# Finding a crystal with a wanted Young's modulus among crystals of space group Pmm2 that contain phosphorus

In this example, the question is which of 12 crystals of space group Pmm2 that contain phosphorus has a Young's modulus of 102.86 GPa, within 9.00 GPa. We calculate the Young's modulus for one candidate at a time, using PET-MAD-S 1.6 in UPET.

Here is the mean nearest-neighbour distance of every candidate, taken from earlier calculations:

| candidate | mean nearest-neighbour distance (Å) |
|---|---|
| TaRuP2 | 2.4576 |
| B4SbAsP2 | 2.0316 |
| AlInAsP | 2.4911 |
| Al2In2Bi3P | 2.6325 |
| Cu3AsP | 2.3140 |
| TaWMo2P4 | 2.4651 |
| Al3Ga3AsP5 | 2.3724 |
| GaIn7As4P4 | 2.5298 |
| GaIn3BiP3 | 2.5295 |
| In4B4As3P5 | 2.2045 |
| AlGaSbP | 2.4710 |
| AlGa3SbP3 | 2.4132 |

Since earlier results for crystals of space group Pmm2 that contain phosphorus show that a larger mean nearest-neighbour distance mostly comes with a lower Young's modulus, the mean nearest-neighbour distance gives us a hint about where to look.

1. As a first try, Al3Ga3AsP5 gives 116.18 GPa.
2. The value lies above the target. A crystal with a larger mean nearest-neighbour distance is therefore next: AlGa3SbP3, whose mean nearest-neighbour distance is 2.4132 Å. It gives 107.05 GPa.

Here we have found the crystal we wanted, after two runs.